### Biaxial strain in the (0001) plane needed to reach a target Fermi velocity in MoB2 (P6/mmm)

We look for the biaxial strain in the (0001) plane at which the Fermi velocity of MoB2 (P6/mmm) equals 6.61 ×10⁵ m/s, allowing a tolerance of 0.01 ×10⁵ m/s. The answer comes from calculations with r2SCAN in VASP 6.6.1. Calculations are available only at the following settings: -3, -2, -1 and 0 %.

The search starts at 0 %, and the value there is 6.73 ×10⁵ m/s. The search began at one boundary of the settings, where the value proved too high. Moving to the only side left, it tries -1 % and finds 6.72 ×10⁵ m/s.

Since the last step helped but fell short, we move further, to -3 %, where the value is 6.61 ×10⁵ m/s. That result is close enough to the target of 6.61 ×10⁵ m/s, and no further runs are needed.